Among 14 crystals that contain niobium, we looked for one with a formation energy of -0.365 eV/atom, allowing 0.050 eV/atom, and evaluated the candidates one by one with r2SCAN in GPAW 26.7.0. The volume per atom of every candidate is available from earlier calculations and is collected here.

| candidate | structure | volume per atom (Å³) |
|---|---|---|
| Nb2PC | P6_3/mmc | 13.634 |
| Nb2WMo2 | R-3m | 16.576 |
| NbAl5 | P6_322 | 16.034 |
| NbC | zinc blende | 14.027 |
| TaNbC2 | P4/mmm | 11.164 |
| Nb3In | Pm-3n | 18.670 |
| TaNbW5Mo | R3m | 16.367 |
| Zr2NbO6 | P-3m1 | 10.693 |
| Ta2NbVN4 | Amm2 | 10.305 |
| Ta3NbRu4 | Pmmm | 15.889 |
| NbW2Si4Ge2 | C2/m | 14.351 |
| NaNbN2 | R-3m | 11.889 |
| Nb2V3WC3 | R3 | 12.205 |
| HfTi2NbSi8 | Pm | 14.924 |

Among crystals that contain niobium, a larger volume per atom has mostly gone with a higher formation energy in earlier results, and this guides which candidate to try.

For Zr2NbO6, the first candidate, the formation energy is -3.304 eV/atom.

The value is below the target, and the next candidate therefore has a larger volume per atom. For Nb3In, with 18.670 Å³, the result is -0.063 eV/atom.

Since the result is too high, we chose TaNbW5Mo, whose volume per atom is smaller at 16.367 Å³, and obtained -0.067 eV/atom.

The result exceeds the target, so the next choice was Ta3NbRu4, with its smaller volume per atom of 15.889 Å³. It gives -0.332 eV/atom.

That is close enough to the target, -0.365 eV/atom, and the search ends with this crystal after four runs.